## Searching crystals that contain gallium for a given minimum optical phonon frequency

The aim is to find, among 9 crystals that contain gallium, one with a minimum optical phonon frequency of 33 cm⁻¹, within 6 cm⁻¹. Candidates are calculated one by one with PBEsol in GPAW. The table lists the volume per atom of each candidate, taken from earlier calculations.

| candidate | volume per atom (Å³) |
|---|---|
| AlGaCu (half-Heusler) | 15.697 |
| GaIn4Sb5 (Imm2) | 33.069 |
| Ga2CdSiAs4 (I-42m) | 23.380 |
| GaIn2Sb3 (P3m1) | 32.356 |
| Ga2Cu (P4/mmm) | 15.237 |
| Al2GaSbAs2 (I-4m2) | 24.945 |
| Ga3W (I4/mmm) | 15.077 |
| AlGaCo (half-Heusler) | 14.741 |
| La2MnGa6 (Fm-3m) | 19.459 |

The choice is guided by earlier results for crystals that contain gallium: where the volume per atom is larger, the minimum optical phonon frequency is mostly lower.

For La2MnGa6, the first candidate, the minimum optical phonon frequency comes out as 90 cm⁻¹. That is too high, so the next candidate has a larger volume per atom: Ga2CdSiAs4, at 23.380 Å³. It gives 57 cm⁻¹. By a straight line through the two latest results, the target lies near a volume per atom of 26.232 Å³. Al2GaSbAs2, at 24.945 Å³, is nearest and gives 64 cm⁻¹. The result for Al2GaSbAs2 moved away from the target, against the rule of thumb. So the volume per atom is not all that counts. The search continues. Since the value is too high, GaIn2Sb3 is tried next for its larger volume per atom of 32.356 Å³. It gives 30 cm⁻¹. That matches 33 cm⁻¹ within the tolerance. The search stops after four runs.